For AlBiSb2Te6 (R3m), we look for the biaxial strain in the (0001) plane that brings the density to 6.143 g/cm³, allowing a deviation of 0.008 g/cm³, and we do so by running optB88-vdW calculations in SIESTA. Here the choice is limited: a run can be performed at 0, +0.8, +1.6 and +2.4 %, and at no other setting.

At 0 %, the first calculation gives a value of 6.208 g/cm³. We know that stretching a crystal usually lowers its density. With the current value too high, this points us toward +1.6 %, and the run there gives 6.124 g/cm³.

The results at 0 % and +1.6 % bracket the target. We therefore run at +0.8 %, between the two, and obtain 6.165 g/cm³. The neighbouring settings +0.8 % and +1.6 % give results on either side of the target of 6.143 g/cm³, yet neither falls within the tolerance. The closer of the two is +1.6 %, with 6.124 g/cm³, and a straight line between the two results would reach the target at about +1.23 %.